**Screening crystals of space group C2 by formation energy**

Target: a formation energy of -2.1428 eV/atom, within 0.1000 eV/atom. Candidates: 10 crystals of space group C2. Each is calculated with PBEsol in Quantum ESPRESSO, one at a time.

Known values of the mean atomic mass for all candidates:

```
candidate      mean atomic mass (u)
CdCu2GeSe2S2                  66.77
AuAsP2Se7                     80.60
Al8Ga2Sb5AsP4                 58.15
LiAl4Ag3O8                    35.40
W2MoSiGe5                     94.98
In2CuAgTe2Se2                101.77
La2TaNbO8                     56.64
RbK3Ta4O12                    55.93
CsRbTiI3Br3                   98.52
Ti7CrCN3                      36.76
```

The choice is guided by earlier results for crystals of space group C2. In these, the formation energy is mostly higher where the mean atomic mass is higher.

Ti7CrCN3 is calculated first. The formation energy is -1.1586 eV/atom. Too high. Next is LiAl4Ag3O8, whose mean atomic mass is lower at 35.40 u. The result is -2.0793 eV/atom. This is the crystal sought. The search ends after two runs.